**CuAg2Sn (P2_1/m): finding the biaxial strain in the (100) plane that gives a chosen volume per atom**

For CuAg2Sn (P2_1/m) I wanted the biaxial strain in the (100) plane at which the volume per atom reaches 16.419 Å³, within 0.030 Å³. I searched for it with LDA calculations in VASP. The available settings are 0, +1.5, +3 and +4.5 %. No runs are possible between or beyond these values.

My first run was at 0 %. It gave 16.237 Å³. At this point the result was too low. It is known that stretching a crystal usually gives it more volume, and that told me which side to search on. The next setting was +1.5 %, with a result of 16.419 Å³. Since this lies within the tolerance, no further runs were needed. The search took two runs in total.